## Matching a required band gap among crystals of space group P2/c

Which of 10 crystals of space group P2/c reaches a band gap of 4.331 eV, within 0.100 eV? Candidates are calculated one after another with r2SCAN+D3(BJ) in VASP.

The table lists the formation energy of every candidate, taken from earlier calculations.

| candidate | formation energy (eV/atom) |
|---|---|
| HfCl4 | -2.1605 |
| Hg2SO4 | -1.1035 |
| Cd2SO4 | -1.3447 |
| Cu2SO4 | -0.9117 |
| Zn2SO4 | -1.3326 |
| H8C13S | -0.0203 |
| Mg2SO4 | -1.7049 |
| H8SeC13 | 0.0123 |
| ZrBr4 | -1.8229 |
| ZrCl4 | -2.1355 |

In earlier results for crystals of space group P2/c, the formation energy and the band gap mostly move in opposite directions. A candidate with a higher formation energy is therefore expected to have a smaller band gap.

First run: H8C13S, giving 2.605 eV. To raise the value, Zn2SO4 (formation energy -1.3326 eV/atom, so lower) is tried: 3.053 eV. The result is below target. Next is HfCl4, with a lower formation energy of -2.1605 eV/atom, giving 4.383 eV. This is close enough to 4.331 eV. The crystal sought has been found after three runs.